The task is to find a crystal with a shear modulus of 99.82 GPa, within 5.00 GPa. There are 14 crystals that contain tantalum to choose from. We calculate them one by one with SevenNet-l3i5 in SevenNet 0.13.0.

The volume per atom of every candidate is known from earlier calculations. Here they are.

```
candidate          volume per atom (Å³)
TaNb2CO2 (Cm)                     11.02
TaNbSi3C5 (P3m1)                  11.96
TaV3O8 (Cmmm)                     10.93
TiTaC2 (P4/mmm)                   10.76
Hf2TaWO8 (Cmm2)                   12.65
Ta3NbC4 (Cmmm)                    11.30
TiTaVC3 (P3m1)                    10.19
BaSrTa2O6 (Fm-3m)                 13.78
TiTaV2C4 (P2/c)                    9.89
TaNbC2 (P4/mmm)                   11.33
Mg4Ta2O9 (P3)                     11.42
TiTaSi3Ge (C2)                    14.88
TaGa6W (C2/m)                     15.52
YTiTa2O8 (C2)                     11.92
```

The volume per atom helps us here. In earlier results for crystals that contain tantalum, crystals with a larger volume per atom mostly had a lower shear modulus.

The search begins with TaNbSi3C5, which gives 70.99 GPa. The value is below the target. Next comes TaNb2CO2, whose volume per atom is smaller at 11.02 Å³. The result is 100.11 GPa. The result is close enough to 99.82 GPa, and the search stops here.